**CsMgCl3 (P6_3/mmc): the biaxial strain in the (0001) plane at which a target mean nearest-neighbour distance is reached**

The mean nearest-neighbour distance of CsMgCl3 (P6_3/mmc) is to be brought to 2.7281 Å, within 0.0020 Å, by choice of the biaxial strain in the (0001) plane. Runs at several settings are calculated with PBE in VASP. The runs are restricted to -3.6, -2.4, -1.2 and 0 %.

A first run at 0 % gives 2.7603 Å.

Because stretching a crystal usually moves its atoms apart, a value that is too high indicates on which side the next setting should lie. The setting −1.2 % was taken and yielded 2.7496 Å.

A straight line through the last two runs reaches the target at about −3.6 %. The nearest available setting, −3.6 %, gives 2.7277 Å.

With this, the target of 2.7281 Å is met within the tolerance, and the search is ended.